## Finding the biaxial strain in the (100) plane that gives TiMoN2 (Cc) a desired density

Suppose we need the density of TiMoN2 (Cc) to be 7.34 g/cm³, within 0.01 g/cm³. Calculations with PBEsol in VASP 6.6.1 tell us which biaxial strain in the (100) plane achieves this. Calculations are available only at the following settings: -1.5, -0.75, 0, +0.75 and +1.5 %.

The first run, at 0 %, gives 7.40 g/cm³. With the result too high, we can rely on a simple physical fact: stretching a crystal usually lowers its density. The setting that this suggests next is +1.5 %, and it gives 7.26 g/cm³. Drawing a straight line through the two most recent results, the target lies at roughly +0.64 %. At the nearest setting, +0.75 %, the result is 7.34 g/cm³. With that, the target is met within the tolerance, and the search ends.